Solution: picking one of the crystals of space group Imm2 with a set formation energy

Problem: which of 10 crystals of space group Imm2 has a formation energy of −0.558 eV/atom, within 0.100 eV/atom? The formation energy is calculated with MACE-MPA-0 in MACE, one candidate at a time.

For each candidate, earlier calculations provide the mean nearest-neighbour distance:

| candidate | mean nearest-neighbour distance (Å) |
|---|---|
| Hf2Ti4TaNbO16 | 1.969 |
| KCu2AuO2 | 2.066 |
| HfTiGeO6 | 2.048 |
| BaHfAl2O6 | 2.002 |
| ZnCd3O4 | 2.177 |
| Ga5Sb4P | 2.561 |
| Sn5Se2S3 | 2.705 |
| Zn2HgSe2S | 2.476 |
| Ga2InSbN2 | 2.170 |
| CoNiOsSi6 | 2.345 |

Earlier results for crystals of space group Imm2 show that those with a larger mean nearest-neighbour distance mostly have a higher formation energy. This guides the choice of the next candidate.

Candidate one, HfTiGeO6, has a formation energy of −2.587 eV/atom. Since the value is too low, the search moves to a larger mean nearest-neighbour distance. The choice is Ga5Sb4P (2.561 Å), which gives −0.190 eV/atom. From the last two results, a linear estimate points to a mean nearest-neighbour distance of about 2.482 Å. Of the remaining crystals, Zn2HgSe2S, at 2.476 Å, is nearest. It gives −0.542 eV/atom. Match found. The search is complete after three runs.